Problem: 10 crystals that contain germanium are candidates for a band gap of 1.047 eV, within 0.080 eV. We calculate them one by one with LDA in CP2K. The table below lists the mean atomic mass of each candidate, known in advance.

```
candidate   structure  mean atomic mass (u)
Co2Ni2GePb       P3m1                 85.85
GeBi2Te2S2      I-4m2                115.70
Si3Ge2SnN8         C2                 32.88
GeSb2Se4        I-4m2                 90.29
ZrTiGe2O6      P4/mmm                 38.03
ZrGeSb         P4/nmm                 95.20
Cd2Ge2AsP3         C2                 67.24
Zr3Si2GeN8         Pm                 36.75
Ge7TeSe6         C2/m                 79.27
Si3GeC4          P3m1                 25.62
```

Guide: in earlier results for crystals that contain germanium, the band gap is mostly smaller where the mean atomic mass is higher.

Calculating Cd2Ge2AsP3 first yields a band gap of 0.622 eV. Too low, so the next pick has a lower mean atomic mass: ZrTiGe2O6, 38.03 u, giving 1.044 eV. This crystal meets the tolerance and ends the search.